Which of 12 crystals of space group Fm-3m that contain chlorine has a density of 3.48 g/cm³, within 0.05 g/cm³? The density is calculated with PBEsol in VASP 6.6.1, one candidate at a time.

For all candidates, the mean atomic mass is known in advance:

| candidate | mean atomic mass (u) |
|---|---|
| Rb2PdCl6 | 54.45 |
| K2LaCuCl6 | 49.34 |
| K2NaGaCl6 | 38.36 |
| K2TlBiCl6 | 70.43 |
| Na6S2ClO8F | 21.36 |
| HfNbCl6 | 60.51 |
| K3SbCl6 | 45.18 |
| K3PCl6 | 36.10 |
| Cs2LiLaCl6 | 62.44 |
| Na6Te2ClO8F | 31.98 |
| RbTlCl3 | 79.24 |
| Rb2ZrCl6 | 52.76 |

In earlier results for crystals of space group Fm-3m that contain chlorine, mean atomic masses and densities mostly rise together: a higher mean atomic mass, a higher density. The selection follows this trend.

Starting with Na6S2ClO8F, the density comes out at 2.50 g/cm³. Below the target. Next is K2LaCuCl6, whose mean atomic mass is higher at 49.34 u, with a result of 2.93 g/cm³. Since that is too low, Cs2LiLaCl6, with a higher mean atomic mass of 62.44 u, is next. Result: 3.50 g/cm³. Cs2LiLaCl6 meets the target with 3.50 g/cm³, after three runs.